Here we search for the biaxial strain in the (0001) plane that gives MgTiNi2Bi2 (R3m) a density of 8.85 g/cm³, to within 0.02 g/cm³. The calculations are done with PET-MAD-S 1.6, using UPET. Only the following settings are open to us for calculations: -2, -1, 0, +1 and +2 %. Any answer must come from one of these.

As a starting point we choose -2 %, and the calculation gives 9.07 g/cm³. At this point the result is too high. Here a basic fact helps us: stretching a crystal usually lowers its density. Following it, we choose 0 % for the next run and obtain 8.85 g/cm³. We have reached 8.85 g/cm³ within the tolerance, and the search ends here.